Here we ask which of 8 crystals of four elements comes within 0.03 mₑ of an effective hole mass of 1.13 mₑ. Calculations with MGGAC in VASP are run for one candidate after another. Before these calculations, all structures were relaxed with PBEsol. From earlier calculations, we already know the minimum direct gap of each candidate. The table below lists these values.

```
candidate	structure	minimum direct gap (eV)
Li3NbTe3Se	R3m	2.4
Mg2ZnPbTe4	Cm	2.2
NbAu3Te3Se	R3m	1.5
Mg2ZnHgTe4	Cm	2.1
GaInAu2S4	P222_1	0.5
NbAg3Te3Se	R3m	1.7
NbCu3Te3Se	R3m	1.7
AlInAu2S4	P222_1	1.6
```

Earlier results for crystals of four elements show that those with a larger minimum direct gap mostly have a larger effective hole mass as well. We use this to guide the choice among the candidates. Our first calculation is for NbAg3Te3Se, with a result of 0.46 mₑ. The result is below the target. We therefore move to a larger minimum direct gap and try Li3NbTe3Se (2.4 eV), which gives 1.10 mₑ. So this crystal is the one we were searching for, and we can stop here.